Finding the pressure at which CdF2 (fluorite) reaches a target bulk modulus

For CdF2 (fluorite), we searched for the pressure yielding a bulk modulus of 133.7 GPa within 3.0 GPa, with each run calculated at the PET-OMAD-S level in UPET. Runs can be carried out only at 0, 2.5, 5 and 10 GPa, with no intermediate settings.

The first run, at 0 GPa, gives 105.9 GPa.

With the first run placed at one end of the range of settings and its result too low, all remaining candidates lie on a single side. Among them, 5 GPa comes next, and it gives 135.0 GPa.

Since this is within the tolerance, the search is complete after two runs.